Finding a crystal with a set minimum direct gap among crystals that contain yttrium

The task is to find which of 11 crystals that contain yttrium has a minimum direct gap of 3.12 eV, within 0.20 eV. The minimum direct gap is calculated for one candidate at a time, with r2SCAN+rVV10 in the unnamed plane-wave code.

The mean atomic mass is known for all candidates. The table lists it.

| candidate | structure | mean atomic mass (u) |
|---|---|---|
| LaYTa2S8 | Cm | 71 |
| Y2Zr2O7 | Fd-3m | 43 |
| YIn3O6 | R3 | 53 |
| CsY2CuS4 | Cmcm | 63 |
| YHO | Fddd | 35 |
| Y2ZnNiO6 | R-3 | 40 |
| Y2ZrSiO7 | Cm | 37 |
| NaY2CuS4 | Cmcm | 49 |
| Y2TiSiO7 | Cm | 33 |
| YScInN3 | P3m1 | 48 |
| Y2SiGeO7 | Cm | 36 |

The choice of candidates is guided by earlier results. For crystals that contain yttrium, those with a higher mean atomic mass mostly have a smaller minimum direct gap. The first candidate is NaY2CuS4. Its minimum direct gap comes out as 1.20 eV. Too low a value calls for a lower mean atomic mass. The next candidate is YHO, at 35 u. The result is 2.99 eV. This value is close enough to the target. No further crystal is checked.